Among 13 crystals that contain lutetium, we search for one whose minimum direct gap is 3.990 eV within 0.100 eV. The candidates are calculated one by one with PBE, using Quantum ESPRESSO.

From earlier calculations, the formation energy of each candidate is already known. The values are listed below.

```
candidate	formation energy (eV/atom)
LuScO3 (I4/mcm)	-2.9586
La2LuAlO6 (P4/mmm)	-3.1932
La3LuO6 (R-3)	-3.4785
LaLuAl2O6 (P-3m1)	-3.1426
LaLu2ScO6 (P3m1)	-3.4342
LuScAl2O6 (Fm-3m)	-2.9689
LuY3O6 (R3)	-3.5478
LuScO3 (P3m1)	-3.5070
LuYTa2O8 (P2)	-3.2721
LuYAl2O6 (P-3m1)	-3.2645
LuTaO4 (I-4m2)	-3.2577
Lu2InN3 (Immm)	-1.1721
LuTaO4 (P2/c)	-3.2923
```

In crystals that contain lutetium, as earlier results show, the minimum direct gap mostly decreases as the formation energy becomes higher. This served as our guide in the search. The first candidate is LuYTa2O8, and its minimum direct gap comes out as 4.541 eV. Since the value is too high, the next choice is LuScAl2O6, with a higher formation energy of −2.9689 eV/atom. Its result is 1.815 eV. A straight-line estimate through the latest two results gives a formation energy of about −3.2108 eV/atom. Of the candidates not yet calculated, La2LuAlO6 lies nearest, at −3.1932 eV/atom, and yields 2.269 eV. To bring the value up, we take LuYAl2O6, which has a lower formation energy (−3.2645 eV/atom). This gives 3.962 eV. This crystal therefore meets the requirement, which completes the search after four runs.